The question for Y6ScInN8 (P2/m) is at which biaxial strain in the (100) plane its mean nearest-neighbour distance reaches 2.3564 Å, within 0.0010 Å. We answer it with PBEsol calculations in VASP. Runs exist for -1.5, -1, -0.5 and 0 % and for no other settings, so the question has to be answered on this grid.

At −1.5 %, the starting point, the result is 2.3464 Å. As stretching a crystal usually moves its atoms apart, and the present value is too low, the search moves towards −1 %. With this setting we obtain 2.3561 Å. Since this lies within the tolerance, no further runs are needed. In total the search took two runs.